At which biaxial strain in the (001) plane does the maximum atomic spin moment of MnFe2Ni3 (P2/m) reach 2.40 μB, within 0.01 μB? We answer this with AM05 calculations in SIESTA 5.4.2. Before the calculations, the structures were relaxed with PBEsol. The available settings are -2.25, -1.5, -0.75 and 0 %. No other settings can be run.

At 0 %, the first run gives 2.43 μB.

After a first run at the end of the range that came out too high, only one direction is left. −0.75 % gives 2.40 μB. The target is met at −0.75 %, with 2.40 μB, after two runs.